Goal: find the biaxial strain in the (0001) plane that gives ZrHfNbN3 (P-3m1) a strain normal to the plane of −2.7 %, to within 0.3 %. Method: PBEsol in VASP. Runs are possible only at -3, -1.5, +1.5 and +3 %.

At +1.5 %, the first run gives −1.3 %.

We try +3 % next, because the value is too high and a crystal that is stretched in a plane usually gets thinner across it. The run gives −2.5 %. This meets the target of −2.7 %. The search took two runs.